We are looking for a crystal among 11 films with (001) faces whose electron affinity is 3.09 eV to within 0.10 eV. The electron affinity is calculated for one candidate after another, using PBEsol in GPAW. Before starting, it helps to look at the band gap of the candidates, which earlier calculations have already provided.

| candidate | crystal structure | film | band gap (eV) |
|---|---|---|---|
| AlPO4(001) | P2_1 | 13.4 Å | 4.7 |
| TaNO(001) | C2/m | 6.4 Å | 1.9 |
| BaTiAg2Se4(001) | I222 | 4.2 Å | 1.6 |
| Zr3S2O4(001) | – | 8 Å, S at the surface | 1.4 |
| YNbO4(001) | P2/c | 13.1 Å | 3.3 |
| Sr2Ca3Cl10(001) | – | 10 Å, Sr at the surface | 4.7 |
| ZrTiO4(001) | P2/c | 7.6 Å | 2.5 |
| CaSO4(001) | Cmcm | 10.5 Å | 5.6 |
| CaS(001) | rock salt | 14.1 Å | 2.3 |
| BiAsO4(001) | I4_1/a | 11.6 Å | 2.5 |
| MgGeO3(001) | C2/m | 12.5 Å | 2.6 |

Among films with (001) faces, earlier results show that the electron affinity is mostly smaller when the band gap is larger. This guided which candidate we tried.

The calculation for ZrTiO4(001), the first candidate, gives 3.72 eV. We need to bring the value down, so the next crystal should have a larger band gap. We pick YNbO4(001) (3.3 eV) and get 3.89 eV. Against the rule of thumb, YNbO4(001) takes us further from the target. The band gap is clearly not the whole story, but the search goes on. Since we are above the target, we look for a larger band gap. For AlPO4(001) it is 4.7 eV, and the result is 3.15 eV. This is the crystal we were looking for, so the search ends here after three runs.